Finding the biaxial strain in the (0001) plane that gives K2BrCl (R-3m) the wanted mean nearest-neighbour distance

Task: find the biaxial strain in the (0001) plane at which the mean nearest-neighbour distance of K2BrCl (R-3m) reaches 3.194 Å, within 0.001 Å. Each trial is an r2SCAN calculation in VASP 6.6.1. The settings that can be run are -0.5, 0, +0.5 and +1 %, and nothing in between.

A first calculation at 0 % yields 3.199 Å. So far the result is too high, and it is known that stretching a crystal usually moves its atoms apart. The search therefore continues with −0.5 % and obtains 3.194 Å. This result lies within the tolerance, and the search ends here.